### CoSi2 (fluorite): the biaxial strain in the (001) plane required for a given in-plane stress

The biaxial strain in the (001) plane at which the in-plane stress of CoSi2 (fluorite) reaches -4.532 GPa, within 0.500 GPa, was determined by calculations with PBEsol in GPAW. Calculations are restricted to the settings -2, -1, +1 and +2 %, and no others can be run.

At -1 %, the first run gave -2.288 GPa. So far the value is too high. The next setting, -2 %, was picked on the side indicated by the fact that more stretching needs more tensile stress, and it gave -4.571 GPa. This agrees with the target of -4.532 GPa within the tolerance. In total, two runs were made. Exactly -4.532 GPa would be obtained at about -1.98 %, as estimated by interpolation between the runs.